The question for Si5Ge4C (R3m) is which strain along [1-100] under uniaxial stress puts its volume per atom at 19.116 Å³, allowing 0.010 Å³ either way. We find out with PET-OMAD-S calculations in UPET. Only the settings 0, +1, +2 and +3 % were available for the calculations.

At 0 %, the first calculation gives 18.914 Å³. The value so far is too low. Since stretching a crystal usually gives it more volume, the next setting should lie on the side that corrects this, so we try +2 %, which gives 19.110 Å³. That is close enough to the target of 19.116 Å³, and the search stops after two runs.